Task for GaIn2N3 (P-3m1): tune the biaxial strain in the (0001) plane until the strain normal to the plane hits −1.034 %, within 0.100 %. All runs use PBEsol in VASP 6.6.1. We can run the calculations only at -2, -1, +1 and +2 %.

Starting point +1 %. Result: −0.496 %. So far the value is too high, and a crystal that is stretched in a plane usually gets thinner across it. This points to +2 % as the next setting. It gives −0.987 %. This meets the target of −1.034 %, so no further runs are needed.